For ZrSnPb2O6 (Amm2), I searched for the biaxial strain in the (100) plane that sets its mean nearest-neighbour distance to 2.117 Å, within 0.001 Å, using PBEsol in VASP 6.6.1. The settings available to me were limited to -2.25, -1.5, -0.75 and 0 %.

I began with 0 %, which gives 2.137 Å. So far the value was too high. It is well established that stretching a crystal usually moves its atoms apart, so the next setting to try was -1.5 %, and it gave 2.125 Å. Drawing a straight line through the last two results, I expect the target near -2.50 %. I ran the closest available setting, -2.25 %, and got 2.118 Å. That is close enough to the target of 2.117 Å, so the search ends after three runs.